**Selecting from crystals of space group R-3m by elastic constant C44**

Among 12 crystals of space group R-3m, we look for one with an elastic constant C44 of 90.9 GPa, within 6.0 GPa. The elastic constant C44 is calculated with PET-MAD-S 1.6 using UPET, for one candidate after another. For each candidate, the volume per atom is known from earlier calculations:

```
candidate	volume per atom (Å³)
Ta2SiC	13.733
Hf2Ti3C5	11.152
Ti2Ta3V2C7	10.233
PtSn3S8	22.988
CaGa2Sb2	28.031
CuAuSn	19.116
Ca4GaSb	33.737
Sc6InN7	11.433
Pb5Te2S3	29.937
SrMgBr4	29.829
GaInBi2	28.380
Li7Au2N3	11.544
```

Among crystals of space group R-3m, earlier results show a general pattern: where the volume per atom is larger, the elastic constant C44 is mostly lower. This helps guide the search.

The first candidate is SrMgBr4, with an elastic constant C44 of 20.7 GPa.

That is too low, so the next candidate should have a smaller volume per atom: PtSn3S8, at 22.988 Å³. It gives 27.6 GPa.

As the value falls short of the target, a crystal with a smaller volume per atom is chosen next. This is Ta2SiC, at 13.733 Å³, and the result is 87.2 GPa.

This crystal therefore meets the target, and the search stops after three runs.